**Locating the biaxial strain in the (110) plane at which CdZnS2 (P-4m2) attains a required in-plane stress**

We sought the biaxial strain in the (110) plane at which the in-plane stress of CdZnS2 (P-4m2) reaches 0.28 GPa, within 0.06 GPa, using SevenNet-l3i5 calculations in SevenNet. Runs are available at -1, -0.5, +0.5 and +1 % and at no other settings.

Starting at +1 %, we obtain 0.57 GPa. Because more stretching needs more tensile stress, a result that is too high points towards +0.5 %. The calculation at that setting gives 0.29 GPa. As this falls within the tolerance, the search stops, having taken two runs in total.